**Searching crystals of four elements for a wanted transverse speed of sound**

Which of these 11 crystals of four elements has a transverse speed of sound of 2.033 km/s, within 0.080 km/s? I answered this with PET-OMat-S calculations in UPET 0.3.1, one candidate after another.

I list the mean nearest-neighbour distance of each candidate here, as known from earlier calculations.

| candidate | mean nearest-neighbour distance (Å) |
|---|---|
| HfTi2AlN (Cmcm) | 2.265 |
| NiPd3PtSi5 (P4mm) | 2.593 |
| NiPd3Pt2Si3 (Pm) | 2.418 |
| TaMoCN (Pmm2) | 2.213 |
| GaIn4As2P3 (Imm2) | 2.563 |
| AlIn2As2P5 (R3m) | 2.439 |
| ScAl3In2N6 (Cm) | 1.980 |
| Al2In3Bi2As3 (R3m) | 2.654 |
| Ga8SbAs2P5 (R3m) | 2.413 |
| CrCoPt2O4 (P-1) | 1.957 |
| SrTiMnSe4 (Imma) | 2.609 |

In earlier results for crystals of four elements, the mean nearest-neighbour distance and the transverse speed of sound mostly move in opposite directions, with a larger mean nearest-neighbour distance usually meaning a lower transverse speed of sound. This guides my choice.

1. The first candidate is GaIn4As2P3, and its transverse speed of sound comes out as 2.522 km/s.
2. To bring the value down I go to a larger mean nearest-neighbour distance: Al2In3Bi2As3 at 2.654 Å gives 1.933 km/s.
3. Going by a straight line through the last two results, the target lies near a mean nearest-neighbour distance of 2.639 Å. The closest remaining candidate is SrTiMnSe4, at 2.609 Å, which gives 2.019 km/s.

The result is close enough to 2.033 km/s, which makes this the crystal I was after.